Target: an electron affinity of 1.53 eV, within 0.10 eV. Candidates: 11 films with (110) faces. Method: LDA in SIESTA, one candidate per run. From earlier calculations, the candidates have the following band gaps:

| candidate | crystal structure | film | band gap (eV) |
|---|---|---|---|
| CsTl2I3(110) | – | 10 Å, Tl at the surface | 1.7 |
| AgBr(110) | – | 14 Å, Ag at the surface | 0.6 |
| InCuTe2(110) | I-42d | 4.4 Å | 1.0 |
| Si(110) | diamond | 3.8 Å, H-capped | 2.1 |
| CaH2(110) | fluorite | 5.7 Å | 1.1 |
| NaH(110) | rock salt | 8.5 Å | 2.5 |
| CdTe(110) | – | 9 Å, Te at the surface | 1.6 |
| MgGeAs2(110) | I-42d | 4.2 Å | 1.1 |
| CaTe(110) | rock salt | 15.6 Å | 1.3 |
| GaSb(110) | zinc blende | 8.6 Å | 0.6 |
| InN(110) | zinc blende | 10.6 Å | 0.5 |

Within films with (110) faces, earlier results indicate that the electron affinity is mostly smaller where the band gap is larger. This guides which candidate comes next.

Candidate one is CaH2(110), at 1.89 eV.

The value exceeds the target, which points to a larger band gap. CdTe(110), with 1.6 eV, gives 3.85 eV.

The result for CdTe(110) moved away from the target, against the rule of thumb, so the band gap is not all that counts. The search goes on. Since the result lies above the target, NaH(110) comes next, with a larger band gap of 2.5 eV. Its value is 1.47 eV.

That matches the target of 1.53 eV, so this is the crystal sought. The search ends after three runs.